In this section I look for the thickness of a film with (010) faces that brings the ionisation energy of Al3InSb2P2 (Cm) to 5.070 eV, within 0.002 eV, with calculations done in SIESTA 5.4.2 at the PBEsol level. For the structures, I used geometries that had been relaxed earlier with PBE. Only the settings 4.2, 6.3, 8.4 and 10.6 Å were available for the runs.

I started with a run at 4.2 Å, which gives 5.292 eV. Run one used an end setting and came out too high. That leaves settings on one side only. Next is 8.4 Å, which gives 5.071 eV. As this falls within the allowed deviation from 5.070 eV, the search stopped here, having taken two runs in total.